This search asks which pressure gives K2AgSbBr6 (Fm-3m) a change in volume per atom of -8.5 %, within 0.4 %. The calculations are done with PBEsol in GPAW. Runs can be done at 1, 2, 3 and 4 GPa, but not at any setting in between or beyond.

Our starting point is 2 GPa, which gives -6.0 %.

We are above the target, and with only one run we cannot say which way to go. Trying 1 GPa gives -3.2 %.

From a straight line through the two latest results, the target should be reached at about 2.9 GPa. Running at 3 GPa, the nearest option, gives -8.3 %.

That falls close enough to -8.5 %, and the search is done.